Task: find the biaxial strain in the (001) plane that gave Ti2TaMoSi4 (Pmm2) a strain normal to the plane of 1.89 %, to within 0.20 %. The calculations were done with PBE in GPAW. Only -1.5, -0.75, +0.75 and +1.5 % were open to calculation, so the answer had to be chosen from among these values.

A first run was made at +1.5 %. It gave -1.53 %. At this stage the value was too low. It is known that a crystal that is stretched in a plane usually gets thinner across it. The search therefore continued with +0.75 %, and the result was -0.74 %. Treating the last two results as lying on a straight line gave an estimate of about -1.75 %, so the next run was made at -1.5 %, yielding 1.86 %. The value was within the tolerance of the target, which ended the search.